This search goes through 11 bismuth-doped crystals looking for a change in volume per atom of 0.657 % (tolerance 0.090 %). Each candidate is calculated on its own, using PET-OMat-S+D3(BJ) in UPET.

From earlier calculations we already know the distance to the site's neighbours for every candidate. Here they are:

| candidate | crystal structure | defect | mean distance to neighbours (Å) |
|---|---|---|---|
| SnSe2 | P6_3mc | Bi-doped, −3% biaxial strain in the (0001) plane, cell of 24 atoms | 2.8090 |
| CdHg4Te5 | I-4m2 | Bi-doped, cell of 30 atoms | 3.0299 |
| ZrHfSnS6 | P3m1 | Bi-doped, cell of 36 atoms | 3.0012 |
| Si5SnC6 | P3m1 | Bi-doped, cell of 48 atoms | 2.1689 |
| Hf4Se7S | Cm | Bi-doped, cell of 24 atoms | 3.0448 |
| Mo4Se3S5 | P3m1 | Bi-doped, cell of 36 atoms | 2.7691 |
| GaAs | zinc blende | Bi-doped, cell of 32 atoms | 2.6645 |
| GaS | P6_3/mmc | Bi-doped, cell of 32 atoms | 2.7094 |
| ZnSnO3 | R32 | Bi-doped, cell of 40 atoms | 2.2595 |
| HfTiSe2S2 | P3m1 | Bi-doped, cell of 24 atoms | 3.1076 |
| Se | P3_121 | Bi-doped, −2.25% biaxial strain in the (0001) plane, cell of 27 atoms | 2.7779 |

Earlier results for bismuth-doped crystals show that those with a larger distance to the site's neighbours mostly have a smaller change in volume per atom, which helps pick the next candidate.

We started with Bi-doped GaAs. Its change in volume per atom comes out at 2.162 %.

Too high, so we chose Bi-doped HfTiSe2S2, with a larger distance to the site's neighbours of 3.1076 Å. It gives 0.663 %.

That matches 0.657 % within the tolerance, so this is our crystal.